At what pressure does Si4Ge4PbC (R3m) attain a lattice parameter a of 3.531 Å, to within 0.006 Å? Calculations with rev-vdW-DF2 in Quantum ESPRESSO are used to answer this. Within this study, a crystal can be evaluated at 0, 2, 4 and 6 GPa only.

A first calculation is made at 0 GPa and returns 3.569 Å. The result up to this point is too high. Given that pressure usually shortens the lattice parameters, the setting 4 GPa is examined next. It gives 3.488 Å. According to a linear estimate based on the last two runs, the target should be met at about 1.9 GPa. At 2 GPa, the nearest setting that can be used, the result is 3.527 Å. This is within the tolerance around the target, and no further runs are needed. The search required three runs in total.